### Screening crystals of space group I-4m2 for a target effective electron mass

Among 12 crystals of space group I-4m2, a crystal with an effective electron mass of 0.35 mₑ, within 0.02 mₑ, was sought. Candidates were calculated one after another using PBEsol in VASP.

Values of band gap for each candidate, taken from earlier calculations, were as follows.

| candidate | band gap (eV) |
|---|---|
| CaLiGaP2 | 0.4 |
| Si9Ge | 0.4 |
| LiLaTa2O7 | 2.2 |
| LiLaNb2O7 | 1.6 |
| BaLiGaP2 | 0.4 |
| Ga5As2P3 | 1.2 |
| Al3Ga2As4N | 0.4 |
| Al5In2P7 | 1.3 |
| Lu2H2C | 0.5 |
| HfSi2GeO8 | 1.6 |
| BaCaCu4O4 | 1.5 |
| SrLiGaP2 | 0.7 |

Among crystals of space group I-4m2, a larger band gap had mostly gone with a larger effective electron mass in earlier results, and the choice was guided by this. For the first candidate, LiLaTa2O7, the calculated effective electron mass was 0.50 mₑ. The value was too high. The search moved to a smaller band gap with HfSi2GeO8 (1.6 eV), which gave 0.38 mₑ. A straight line through the last two results gave about 1.4 eV for the band gap at the target. The candidate left closest to this was Al5In2P7, at 1.3 eV, and it gave 0.36 mₑ. This crystal met the tolerance, and the search ended with it. In total, three runs were made.